# Ti3Co2NiSi3 (Amm2) and its volume per atom: a scan of share of Si replaced by Ge

At which share of Si replaced by Ge does the volume per atom of Ti3Co2NiSi3 (Amm2) come to 13.631 Å³, within 0.040 Å³? Calculations with PBE, run in the unnamed code, are used to find out. Calculations are available only at 0, 33.3, 66.7 and 100 %.

The search begins at 33.3 %, which gives 13.302 Å³. This lies below the target. To establish the direction, a second run is carried out at 66.7 %, which gives 13.609 Å³. As this is within the tolerance around the target, the search ends.